The question is which of 11 crystals of space group P-62m has a density of 7.7 g/cm³, to within 0.1 g/cm³. The density is calculated for one candidate at a time with GPAW 26.7.0 at the r2SCAN level.

Each candidate's mean atomic mass is known from the outset and appears in the table that follows.

| candidate | mean atomic mass (u) |
|---|---|
| K5AgSe3 | 60.03 |
| V10Si3Sn3 | 59.36 |
| Ti3Pd3Si2Ge | 65.74 |
| ZrRuSi | 73.46 |
| MnFeP | 47.25 |
| Zr6NiGe2 | 83.48 |
| Ti3Co3Si2Sn | 55.03 |
| GaAg2 | 95.15 |
| Hf3Ga2Cu4 | 103.23 |
| Nb2VN3 | 46.46 |
| Zr6FeS2 | 74.15 |

Earlier results for crystals of space group P-62m show that those with a higher mean atomic mass mostly have a higher density, and this guides the choice of candidate.

The calculation for V10Si3Sn3, the first candidate, yields 6.6 g/cm³.

The value lies below the target, and Ti3Pd3Si2Ge, whose mean atomic mass of 65.74 u is higher, is tried next. The result is 7.2 g/cm³.

A straight line through the last two results puts the target at a mean atomic mass of about 71.06 u. Of the remaining candidates, ZrRuSi comes nearest (73.46 u), and it gives 7.7 g/cm³.

This crystal therefore meets the requirement, and the search is complete.